The question was which biaxial strain in the (010) plane brings the strain normal to the plane of Si2GeO6 (C222) to 1.23 %, give or take 0.20 %. I answered it with rigid-ion Morse runs in LAMMPS 22 Jul 2025. We can only run it at -2, -1, +1 and +2 %.

The first run, at +1 %, gave -1.12 %. The value is too low. From physics, a crystal that is stretched in a plane usually gets thinner across it. So the next run uses -2 %. The result is 2.20 %. From the last two runs, a linear estimate gives roughly -1.1 %. So I ran -1 %, the nearest setting. That gave 1.09 %. This lies within the tolerance of the target. The search took three runs.